This section describes a search among 12 crystals of space group I-4m2 for one whose Debye temperature equals 263.95 K, within 20.00 K. Each candidate is calculated individually with MACE-MPA-0 in MACE.

The mean nearest-neighbour distance of each candidate is known from earlier calculations and is listed below.

\begin{tabular}{lr}
\hline
candidate & mean nearest-neighbour distance (Å) \\
\hline
Sr2CrMoO8 & 1.877 \\
In5Sb2As3 & 2.742 \\
ErCoAuB2 & 2.195 \\
TiNbCN & 2.156 \\
LuScAs2O8 & 1.804 \\
ZrNiPtSi2 & 2.453 \\
GdScSi4 & 2.524 \\
GaIn4Sb5 & 2.815 \\
GaB2PN2 & 1.765 \\
Na2LaLuO4 & 2.307 \\
AlIn2Sb2P & 2.646 \\
Ca2CrMoO8 & 1.845 \\
\hline
\end{tabular}

The selection of candidates is guided by earlier results for crystals of space group I-4m2, in which a larger mean nearest-neighbour distance mostly goes with a lower Debye temperature. The first calculation is carried out for In5Sb2As3 and yields a Debye temperature of 194.57 K. This is too low, so a crystal with a smaller mean nearest-neighbour distance is chosen next: AlIn2Sb2P, with a mean nearest-neighbour distance of 2.646 Å. It gives 230.01 K. Fitting a straight line to the last two points gives a mean nearest-neighbour distance of roughly 2.554 Å for the target. Among the candidates left, GdScSi4, with 2.524 Å, is closest. Its result is 273.82 K. This crystal is therefore the one sought, and the search ends after three runs.